Finding the pressure at which Al4Sb2AsP (Pmm2) reaches a target lattice parameter b

Calculations with PBEsol in VASP 6.6.1 were used to determine the pressure at which Al4Sb2AsP (Pmm2) attains a lattice parameter b of 8.15 Å, within 0.01 Å. Within this study, runs can be made at 0, 2, 4 and 8 GPa and at no other setting.

The first run, at 8 GPa, gives 8.04 Å. At this stage the result was too low. It is known that pressure usually shortens the lattice parameters, so 4 GPa was chosen next, giving 8.15 Å. Since this result is within the tolerance, no further runs were needed. In total, the search took two runs.